Pressure needed to reach a target lattice parameter c in Sr2ZrTiO6 (P4/mmm)

We look for the pressure at which the lattice parameter c of Sr2ZrTiO6 (P4/mmm) equals 4.04 Å, allowing a tolerance of 0.01 Å. The answer comes from calculations with PBE in ABINIT. For this question, results exist at 0, 5, 10 and 15 GPa only.

We begin at 0 GPa, where the calculation gives 4.08 Å. Because pressure usually shortens the lattice parameters, a result that is too high tells us which side to search on. The next run uses 5 GPa and gives 4.04 Å. This is close enough to 4.04 Å to stop, after two runs in total.